Solution sheet: maximum zone-centre phonon frequency without LO shift of crystals of three elements

The candidates are 12 crystals of three elements. The goal is a maximum zone-centre phonon frequency without LO shift of 638.74 cm⁻¹, within 30.00 cm⁻¹. We calculate the maximum zone-centre phonon frequency without LO shift of one candidate after another, with r2SCAN in the unnamed plane-wave code.

Known values of the mean atomic mass for all candidates:

| candidate | structure | mean atomic mass (u) |
|---|---|---|
| TaNbRu2 | P4/mmm | 119 |
| AlCuAg2 | I-4m2 | 77 |
| HfTiO4 | P4/mmm | 48 |
| ZnSiO3 | Imm2 | 28 |
| NaLuS2 | R-3m | 66 |
| HfMo3N4 | P-6m2 | 65 |
| GeSnPb6 | P-42m | 179 |
| ScTaO4 | Cmc2_1 | 48 |
| NaAuSe | P6_3/mmc | 100 |
| CdSnS2 | P4/mmm | 74 |
| Ga3As2P | Imm2 | 65 |
| Al7Sb6As | R3m | 71 |

Earlier results for crystals of three elements show that a higher mean atomic mass mostly goes with a lower maximum zone-centre phonon frequency without LO shift. We use this to choose.

1. The calculation for NaLuS2 comes first. It gives a maximum zone-centre phonon frequency without LO shift of 290.06 cm⁻¹.
2. Below the target. The next candidate, ZnSiO3, has a lower mean atomic mass of 28 u. It gives 904.35 cm⁻¹.
3. This is too high, so we need a higher mean atomic mass. HfMo3N4 has 65 u. Its result is 633.72 cm⁻¹.

The result meets 638.74 cm⁻¹. This is the crystal we sought, found after three runs.